The question is which strain along [001] under uniaxial stress brings the mean nearest-neighbour distance of Ge (diamond) to 2.4541 Å, within 0.0008 Å. Calculations with Tersoff in LAMMPS answer it. The available settings are limited to -2, -1, 0, +1 and +2 %.

The first run, at -2 %, gives 2.4416 Å. The result so far is too low, and stretching a crystal usually moves its atoms apart. This points to 0 %, which gives 2.4494 Å. A straight line through the last two runs reaches the target at about +1.2 %. The nearest available setting, +1 %, gives 2.4538 Å. This meets the target of 2.4541 Å within tolerance, so no further runs are needed.